A search was made among 11 crystals of four elements for an effective electron mass of 0.29 mₑ, within 0.02 mₑ, with each candidate calculated in turn using PBE in VASP. The table below gives the minimum direct gap of every candidate, as known from previous calculations.

```
candidate,structure,minimum direct gap (eV)
La2ScInO6,P2_1/c,3.510
Mg4GeSnO8,P3m1,2.558
AlGaIn2P4,P3m1,0.675
ZrTi2Pb3O9,P-3m1,2.254
Al5GaIn2N8,P3m1,0.916
K2Na2GeSe4,Fddd,1.461
Al6GaAs6P,R3m,1.341
Li2GeTeO6,R3,1.855
CdHgPCl,Pmm2,1.175
ZrMoH2O6,R-3,1.911
Y2ScAl2N5,C2/m,1.500
```

Earlier results for crystals of four elements showed that those with a larger minimum direct gap mostly had a larger effective electron mass, and this guided the choice of candidates.

The first calculation, for CdHgPCl, yielded 0.18 mₑ.

Being too low, the result led to the choice of Y2ScAl2N5, a crystal with a larger minimum direct gap of 1.500 eV, which yielded 0.33 mₑ.

By a linear estimate from the two latest results, the target corresponds to a minimum direct gap of about 1.413 eV. The closest remaining candidate, K2Na2GeSe4 at 1.461 eV, yielded 0.25 mₑ.

After three runs, the search was closed without a result. The rule that guided it, applied to the values already obtained, called for a minimum direct gap between 1.461 eV and 1.500 eV. No candidate that remained untried fell within these bounds, and the nearest value found was 0.25 mₑ, for K2Na2GeSe4.